### Finding the biaxial strain in the (0001) plane that gives MgZnO2 (R-3m) a chosen density

We want the density of MgZnO2 (R-3m) to come to 5.55 g/cm³, give or take 0.02 g/cm³, by changing the biaxial strain in the (0001) plane. Each run is a calculation with rigid-ion Morse in LAMMPS 22 Jul 2025. Only the following settings are available for runs: -4.5, -3, -1.5 and 0 %.

A first calculation at −4.5 % yields 5.80 g/cm³.
Here stretching a crystal usually lowers its density. With the value so far too high, that places the next run at −3 %, and the result there is 5.67 g/cm³.
Drawing a straight line through the last two results, we expect the target near −1.6 %. We run at −1.5 %, the closest setting available, and obtain 5.55 g/cm³.
That is within the tolerance, and the search is complete.

Here is the full list of runs from this exercise, kept in the order of calculation.

| strain (%) | density (g/cm³) |
|---|---|
| −4.5 | 5.80 |
| −3 | 5.67 |
| −1.5 | 5.55 |